Here we search for the thickness of a film with (10-10) faces that brings the electron affinity of InP (wurtzite) to 4.207 eV, to within 0.030 eV. Each trial is a calculation with PBE in VASP 6.6.1. Only 3.6, 7.3, 10.9 and 14.6 Å are available as settings for the runs, and any answer must be chosen from among them.

To get started, we calculate at 7.3 Å and obtain 4.037 eV.
The value is below the target. Since one run does not show the direction, we try 14.6 Å next and get 4.293 eV.
Because the target is somewhere between the values at 7.3 Å and 14.6 Å, the next step is 10.9 Å, which yields 4.189 eV.
That result is close enough to the target, 4.207 eV, and the search ends after three runs.